**Crystals that contain antimony screened by Debye temperature**

The task is to find, among 9 crystals that contain antimony, one with a Debye temperature of 209.47 K, within 6.00 K. Candidates are calculated one after another with SevenNet-0 in SevenNet.

The following table lists the candidates together with their known mean atomic mass.

```
candidate,structure,mean atomic mass (u)
LiSbSe2,R-3m,72
InCu2Sb,P-6m2,91
Y4TaNb2SbO16,C2,46
In3SbAsP,Imm2,95
In7Sb2P5,R3m,86
AlGaAuSb3,Imm2,110
GaSb,zinc blende,96
NaLi2Lu3Rh3Sb3,Imm2,103
KNaSb2O6,R3,40
```

Among crystals that contain antimony, a higher mean atomic mass has mostly gone with a lower Debye temperature in earlier results. This guides which candidate to try next. In7Sb2P5 is the first candidate. Its result is 194.09 K. Since the result is below the target, the next candidate should have a lower mean atomic mass. We choose Y4TaNb2SbO16 (46 u), which gives 443.05 K. Since the result is above the target, the next candidate should have a higher mean atomic mass. We choose LiSbSe2 (72 u), which gives 212.02 K. This crystal therefore meets the target of 209.47 K, and the search is complete.